Which of 8 crystals that contain calcium has a minimum direct gap of 6.49 eV, within 0.20 eV? The minimum direct gap is calculated with HSE06 in VASP, one candidate at a time. Prior to these calculations, the structures were relaxed with PBE. For every candidate, the mean atomic mass is known in advance, as listed here.

| candidate | mean atomic mass (u) |
|---|---|
| CaMg2Bi2 (P-3m1) | 101.33 |
| CaTi2PbSO5 (Amm2) | 45.51 |
| CaTa2O6 (Fm-3m) | 55.33 |
| Ca2ZrTiO6 (Amm2) | 31.52 |
| CaF2 (rutile) | 26.02 |
| Ca2PbCl6 (P-3m1) | 55.56 |
| CaTi2SnO6 (P4/mmm) | 35.05 |
| BaCa2AsP (P4mm) | 64.68 |

Among crystals that contain calcium, those with a higher mean atomic mass have mostly had a smaller minimum direct gap in earlier results, and the search uses this as a guide.

The search starts with BaCa2AsP, which gives 2.55 eV.

The result is too low. The next candidate, Ca2ZrTiO6, has a lower mean atomic mass (31.52 u) and gives 4.98 eV.

Since the value falls short of the target, a crystal with a lower mean atomic mass is chosen next. This is CaF2, at 26.02 u, which gives 8.84 eV.

The search ends without a match. From the results so far and the rule that guided the search, the wanted crystal should have a mean atomic mass between 26.02 u and 31.52 u, but none of the untried candidates lies in that interval. The closest result was that of Ca2ZrTiO6, at 4.98 eV.